This section determines, by r2SCAN calculations in VASP, the strain along [010] under uniaxial stress that brings the volume per atom of GeSnO4 (Cmmm) to 10.85 Å³ within 0.01 Å³. Only the settings -1.5, -0.75, 0, +0.75 and +1.5 % can be computed.

The first run, at 0 %, gives 10.72 Å³.

The setting +1.5 % is chosen next, since the value so far is too low and stretching a crystal usually gives it more volume. The calculation at +1.5 % gives 10.85 Å³.

The deviation from 10.85 Å³ is within the tolerance. The search is complete after two runs.